# Which strain along [100] under uniaxial stress gives ZrTi2TaSi4 (Cmmm) the mean nearest-neighbour distance we want?

At which strain along [100] under uniaxial stress does the mean nearest-neighbour distance of ZrTi2TaSi4 (Cmmm) reach 2.624 Å, to within 0.001 Å? Calculations with PET-OMAD-S in UPET can answer that. Here the choice is restricted: a run can be set up at -1, -0.5, 0, +0.5 and +1 %, but nowhere else.

The first run, at +0.5 %, gives 2.622 Å.

It is well established that stretching a crystal usually moves its atoms apart. Given that the current value is too low, +1 % is the natural next choice, and it yields 2.624 Å. That is within the tolerance, so the search ends after two runs.